At which biaxial strain in the (001) plane does the elastic constant C11 of B2SbAs (P-4m2) equal 267.5 GPa, within 3.0 GPa? PBEsol calculations in Quantum ESPRESSO are used to answer this. Runs are available at 0, +1.2, +2.4 and +3.6 % and at no intermediate or further settings.

The first calculation is done at +1.2 % and gives 249.6 GPa.

The result is too low. A second run at 0 % is needed to see the direction of the change and gives 268.2 GPa.

This meets the target: at 0 %, the value is 268.2 GPa.

An interpolation between the runs gives about +0.05 % for exactly 267.5 GPa.